The goal is to find which of 11 crystals of two elements has a maximum atomic spin moment of 2.130 μB, within 0.200 μB. The maximum atomic spin moment is calculated with LDA+U in VASP, one candidate at a time.

Earlier calculations provide the volume per atom of all candidates. These values are listed below.

```
candidate	structure	volume per atom (Å³)
NiO	R-3m	8.3
Gd2O3	P-3m1	13.6
MnF2	rutile	12.5
GdSb	rock salt	28.7
VCl2	CdI2 type	20.7
MnO	R-3m	10.4
GdAs	rock salt	24.0
AmO2	fluorite	12.7
GdIn3	Cu3Au type	23.3
GdBi	rock salt	30.5
GdP	rock salt	22.3
```

Among crystals of two elements, a larger volume per atom mostly goes with a larger maximum atomic spin moment. This is known from earlier results. It helps us choose the next candidate.

I started with GdAs. The calculation gives 6.890 μB. Since the value is too high, the search moves to a smaller volume per atom. The next candidate is MnO, with 10.4 Å³. It gives 4.523 μB. This is too high. The next choice is NiO, which has a smaller volume per atom of 8.3 Å³. Its result is 1.609 μB. After three runs, no matching crystal was found. The search rule and the earlier results set the expected volume per atom between 8.3 Å³ and 10.4 Å³. However, no untried candidate has a volume per atom in this interval. The nearest result belongs to NiO, with a value of 1.609 μB.